Calculations with r2SCAN in VASP are used to find out which biaxial strain in the (001) plane brings the strain normal to the plane of Hf5NbC6 (C2/m) to -0.764 %, to within 0.100 %. No settings other than -2, -1, +1 and +2 % can be used in the calculations.

The value at -2 %, the first setting tried, is 0.986 %. The current result is too high. From physics it is known that a crystal that is stretched in a plane usually gets thinner across it. Following this, the next run used +1 % and gave -0.484 %. From the last two runs, a straight line would reach the target near +1.6 %. Since the nearest available setting is +2 %, the next run uses it and gives -0.966 %. In the end, no setting meets the tolerance. The target of -0.764 % is bracketed by the neighbouring settings +1 % and +2 %, of which +2 % is closer, giving -0.966 %. If the result changes linearly between them, the target would be reached at about +1.6 %.